# Finding the share of Se replaced by Te at which InCuSeS (P1) attains a chosen mean nearest-neighbour distance

At what share of Se replaced by Te does InCuSeS (P1) reach a mean nearest-neighbour distance of 2.406 Å, within 0.002 Å? I addressed this with a series of PBEsol calculations in VASP. Calculations can be carried out only at the following settings: 0, 25, 50, 75 and 100 %.

My first run used 0 % and gave a value of 2.356 Å. My first run, at an end of the range of settings, fell short of the target. With every remaining setting on one side of it, I continued with 25 % and obtained 2.371 Å. The last two runs, joined by a straight line, point to about 83 %. At 75 %, the closest available setting, I obtained 2.391 Å. Since the change was in the right direction but too small, I pushed further, to 100 %, and found 2.405 Å. The result agrees with the target within the tolerance, and the search was complete after four runs.